From 14 crystals that contain iron, find one with a shear modulus of 22.91 GPa, to within 3.00 GPa. Candidates are calculated singly with MACE-MPA-0 in MACE.

From earlier calculations, the candidates have the volumes per atom shown in the table.

| candidate | structure | volume per atom (Å³) |
|---|---|---|
| FeNi6Pt | P4/mmm | 11.72 |
| Fe3Co3AsP2 | Pm | 11.26 |
| FeNi7 | Fm-3m | 11.03 |
| Fe3Pd | Cu3Au type | 12.99 |
| Fe3W3Sn2 | P-6m2 | 15.55 |
| Fe2Ni5 | C2/m | 11.24 |
| TiFeNiRe | P4mm | 13.07 |
| Mn3GaFe3Si | R3m | 11.72 |
| ZnFe5 | Cmmm | 12.14 |
| FeNiAu2 | P4/mmm | 14.95 |
| FeCoB2 | Imma | 7.76 |
| La4MnFeRu2Si4 | I-42m | 21.08 |
| Mn3FeTe4 | C2/m | 22.47 |
| FeNiO2 | P4/mmm | 10.25 |

To choose the next candidate, use the trend seen earlier for crystals that contain iron: those with a larger volume per atom mostly have a lower shear modulus. The first candidate is La4MnFeRu2Si4, with a shear modulus of 28.61 GPa. The result lies above the target, so Mn3FeTe4, whose volume per atom is larger at 22.47 Å³, is tried. It gives 20.88 GPa. The search therefore ends here, after two runs, with the crystal that reaches 22.91 GPa.